The question is: what strain along [111] under uniaxial stress brings the volume per atom of Ge (diamond) to 23.69 Å³, to within 0.04 Å³? The calculations use PBE in VASP 6.6.1. The available settings are -2.4, -1.2, 0, +1.2 and +2.4 %. Values between them cannot be run.

The first run, at 0 %, gives 23.90 Å³.
At this point the result is too high. It is known that stretching a crystal usually gives it more volume. Applying this, the next setting is −2.4 %, and the run gives 23.55 Å³.
A straight line through the last two runs reaches the target at about −1.4 %. The nearest available setting is −1.2 %, and it gives 23.72 Å³.
No further runs are needed, because this value is within the tolerance. In total, the search took three runs.